### Search for a wanted density of states near the Fermi level among crystals of space group R3m that contain palladium

Out of 8 crystals of space group R3m that contain palladium, one with a density of states near the Fermi level of 1.02 states/eV per atom is wanted, within 0.03 states/eV per atom. The density of states near the Fermi level of each candidate is calculated separately, with r2SCAN in VASP 6.6.1. Each candidate's mean atomic mass is already available and is shown in the table below.

```json
[
  {"candidate": "Co3Ni3Pd", "mean atomic mass (u)": 66},
  {"candidate": "In2Au2PdSb", "mean atomic mass (u)": 142},
  {"candidate": "InAg2AuPd", "mean atomic mass (u)": 127},
  {"candidate": "Ag3Pd3Sn2", "mean atomic mass (u)": 110},
  {"candidate": "In3Au2Pd", "mean atomic mass (u)": 141},
  {"candidate": "FeNi2Pd", "mean atomic mass (u)": 70},
  {"candidate": "CuAgPdSn", "mean atomic mass (u)": 99},
  {"candidate": "Ni4PdPt2", "mean atomic mass (u)": 104}
]
```

Among crystals of space group R3m that contain palladium, a higher mean atomic mass has mostly gone together with a lower density of states near the Fermi level in earlier results, and the search uses this to choose the next candidate.

The search begins with Ag3Pd3Sn2. Its density of states near the Fermi level is 0.31 states/eV per atom. That is too low. A candidate with a lower mean atomic mass is needed, so Co3Ni3Pd (66 u) comes next and gives 1.02 states/eV per atom. This crystal meets the requirement, and the search ends here.